The question here is which of 9 crystals that contain tin has a minimum direct gap of 0.82 eV, within 0.20 eV, where the minimum direct gap is calculated with HSE06 in VASP 6.6.1 one candidate at a time. The geometries were taken from an earlier relaxation with PBE. For guidance, the table below gives the known mean atomic mass of each candidate.

| candidate | structure | mean atomic mass (u) |
|---|---|---|
| K2SnCl6 | P2_1/c | 45.5 |
| Rb2SnI6 | Fm-3m | 116.8 |
| SrTi2SnO6 | Fm-3m | 39.8 |
| HfSnPb2O6 | P4/mmm | 80.8 |
| Ba2Sn | Pnma | 131.1 |
| GeSn2Te3 | P-3m1 | 115.5 |
| SiGe7Sn2C10 | C2 | 44.7 |
| SnSiO4 | I-4 | 35.1 |
| SnSiO4 | F222 | 35.1 |

The choice is guided by a pattern seen in earlier results for crystals that contain tin: a higher mean atomic mass mostly comes with a smaller minimum direct gap.

1. Starting with SiGe7Sn2C10, the minimum direct gap is 2.21 eV.
2. Because the result is too high, we choose HfSnPb2O6 next, whose mean atomic mass of 80.8 u is higher. Its value is 3.60 eV.
3. With HfSnPb2O6 the value moved the wrong way, so factors other than the mean atomic mass must play a part. The search goes on. Because the result is too high, we choose Ba2Sn next, whose mean atomic mass of 131.1 u is higher. Its value is 0.36 eV.
4. Fitting a straight line through the two most recent results gives a mean atomic mass of about 124.0 u, and the nearest remaining candidate, Rb2SnI6 at 116.8 u, yields 0.91 eV.

Since the result agrees with the target value, 0.82 eV, within the tolerance, this is the crystal we wanted.